In this section I look among 10 crystals that contain calcium for one whose density of states near the Fermi level is 0.406 states/eV per atom, to within 0.020 states/eV per atom. Each candidate was calculated in turn with PBE, using CP2K. The following table summarises the volume per atom of each candidate, taken from calculations carried out earlier.

| candidate | structure | volume per atom (Å³) |
|---|---|---|
| Ca2GaAg | Amm2 | 27.252 |
| SrCaCu2O4 | P4/mmm | 12.931 |
| CaZrSi2Sn2 | Imm2 | 24.181 |
| Ca2TaBiO6 | P4/mmm | 15.327 |
| BaCaCu2Se4 | P4/mmm | 26.164 |
| CaRuSO2 | P4/mmm | 15.194 |
| CaNbO3 | cubic perovskite | 13.047 |
| CaBi2 | Cmcm | 31.637 |
| CaNiGeH | P4/nmm | 15.568 |
| CaPd2As2 | I4/mmm | 19.673 |

Earlier results for crystals that contain calcium show that those with a larger volume per atom mostly have a higher density of states near the Fermi level. I use this to guide the choice of the next candidate.

The search starts with CaZrSi2Sn2. Its density of states near the Fermi level is 0.505 states/eV per atom. As the value is too high, I went on to CaPd2As2, whose volume per atom of 19.673 Å³ is smaller. The calculation gives 0.399 states/eV per atom. The search is over: this is the crystal that meets the target of 0.406 states/eV per atom.